Which of 12 crystals of space group P3m1 that contain arsenic has a lattice parameter a of 3.974 Å, within 0.020 Å? I calculated the lattice parameter a with PET-OMAD-S+D3(BJ) in UPET, one candidate at a time. I started from the known mean atomic mass of each candidate:

```
candidate  mean atomic mass (u)
AlIn2As3                     80
Ga2BSbAs2                    70
In2AsP                       84
GaInAsP                      73
Al5InAs6                     58
Al2BAs3                      48
Al2AsP                       40
Ga2InAs2P                    73
B3Sb2As                      58
ScGaAs2                      66
AlGa2As3                     65
Ga2AsP                       61
```

To pick the next candidate, I leaned on a pattern seen in earlier results for crystals of space group P3m1 that contain arsenic: where the mean atomic mass is higher, the lattice parameter a is mostly larger as well. First up is Al2BAs3, with a lattice parameter a of 3.763 Å. That is too low, so next comes a crystal with a higher mean atomic mass: AlGa2As3, with 65 u. It gives 3.969 Å. With this, the search is over: this crystal is the one I was after.